For BaTi2PbO6 (Fm-3m), the minimum direct gap depends on the pressure. This search finds the pressure that gives a minimum direct gap of 2.041 eV, within 0.004 eV. The calculations are done with PBEsol in Quantum ESPRESSO. Runs are possible only at the following settings: 0, 4, 8, 12 and 16 GPa.

The first run is at 0 GPa. It gives 1.903 eV.
With 8 GPa, the second run gives 1.990 eV. It is chosen because the first run, made at the end of the range, gave a value that is too low. Only one side of the range was left to search.
Fitting a straight line to the last two runs gives an estimate of 12.7 GPa. The run is made at 12 GPa, the nearest available setting. The result is 2.028 eV.
The value approached the target but did not reach it. The setting is moved further, to 16 GPa. There the value is 2.050 eV.
The results for the neighbouring settings 12 GPa and 16 GPa enclose the target of 2.041 eV. Both lie outside the tolerance. The workflow reports 16 GPa as the closest, with 2.050 eV. A straight line through the two results crosses the target at about 14.4 GPa.